### Finding the biaxial strain in the (0001) plane that gives Al5Co2 (P6_3/mmc) a target in-plane stress

We look for the biaxial strain in the (0001) plane that brings the in-plane stress of Al5Co2 (P6_3/mmc) to 3.20 GPa, with a tolerance of 0.80 GPa. Each run uses PET-OMAD-S in UPET. Only the settings -3, -1.5, +1.5 and +3 % are available for runs.

The search begins at -1.5 %, which gives -4.00 GPa. The current value is too low. From physics we know that more stretching needs more tensile stress, so +1.5 % is the sensible next choice. It yields 3.73 GPa. This lies within the tolerance, so the search stops. Between the runs, the value would hit exactly 3.20 GPa near +1.29 %.